We searched for the strain along [0001] under uniaxial stress that brings the band gap of Al3Ga2As2P3 (R3m) to 1.178 eV within 0.005 eV, using PBE in VASP. Runs are available only at 0, +0.75, +1.5 and +2.25 %.

A first calculation at +2.25 % yields 1.099 eV. Since the first run was already at an end of the range and came out too low, all remaining settings lie on one side. +1.5 % is next and gives 1.142 eV.

From a straight line through the last two runs, the estimate is +0.87 %. The run at +0.75 %, nearest to it, gives 1.175 eV. The result is within tolerance, which ends the search after three runs.

In order of execution, the runs were as follows.

| strain (%) | band gap (eV) |
|---|---|
| 2.25 | 1.099 |
| 1.5 | 1.142 |
| 0.75 | 1.175 |